**Matching a desired density within crystals that contain mercury**

From a pool of 11 crystals that contain mercury, one candidate at a time is calculated with r2SCAN in VASP, with the goal of finding a density of 9.035 g/cm³ to within 0.200 g/cm³.

The mean atomic mass, already known for every candidate, is listed below.

| candidate | mean atomic mass (u) |
|---|---|
| MgHgTe2 (I-42d) | 120 |
| Cd2Hg5Se7 (R3m) | 127 |
| Zn4Hg5Te6S3 (P1) | 118 |
| Mg5HgSe2S4 (P3m1) | 51 |
| CdHgTeS (R3m) | 118 |
| ZnHg2TeSe2 (P-3m1) | 125 |
| Zn2BeHg3S6 (Cm) | 78 |
| Ag2HgSnTe4 (I-42m) | 131 |
| Mg2CdHgSeS3 (Amm2) | 67 |
| Ag2HgSnSe3S (Cm) | 101 |
| MgHgBi (P4/nmm) | 145 |

Earlier results for crystals that contain mercury indicate that those with a higher mean atomic mass mostly also have a higher density, and this trend guides the choice of candidates.

The initial calculation, for Zn2BeHg3S6, returns a density of 5.947 g/cm³. The result is below the target, so Ag2HgSnTe4, with a higher mean atomic mass of 131 u, is calculated next and gives 6.387 g/cm³. Since the result lies below the target, the next candidate should have a higher mean atomic mass. The choice is MgHgBi (145 u), giving 9.130 g/cm³. The result agrees with 9.035 g/cm³ within the tolerance, so this crystal is the one sought.